Among 13 crystals that contain zirconium, I'm looking for one whose bulk modulus comes to 194.60 GPa, within 5.00 GPa. Method: SevenNet-0 in SevenNet, one candidate per run. Here is the volume per atom for each candidate, taken from earlier calculations.

| candidate | structure | volume per atom (Å³) |
|---|---|---|
| Zr6CuAu2 | C2/m | 20.9 |
| Sr2ZrIrO6 | P4/mmm | 13.8 |
| Zr2Hf2Si3GeO16 | P-4m2 | 11.4 |
| MgZrHf2 | Pmm2 | 22.4 |
| ZrHf3Se8 | P-4m2 | 23.6 |
| ZrHfCo4Si4 | C2/m | 13.5 |
| Zr3GeO8 | Pmmm | 12.5 |
| ZrNbSi4 | P2/c | 15.7 |
| ZrSi3C4 | P3m1 | 11.8 |
| ZrSiGeSnO8 | Pm | 10.8 |
| Sr2ZrHfO6 | C2/m | 14.1 |
| Zr3HfNb2Zn6 | Cmm2 | 18.1 |
| ZrHfGe2O6 | P4/mmm | 13.9 |

Among crystals that contain zirconium, a larger volume per atom has mostly gone with a lower bulk modulus in earlier results, so the search uses that as a guide. Candidate 1 is ZrSiGeSnO8, with a bulk modulus of 212.00 GPa. Too high. Going to a larger volume per atom, I picked Zr3GeO8 (12.5 Å³), which gives 192.70 GPa. So this crystal is the one, and no further candidates need checking.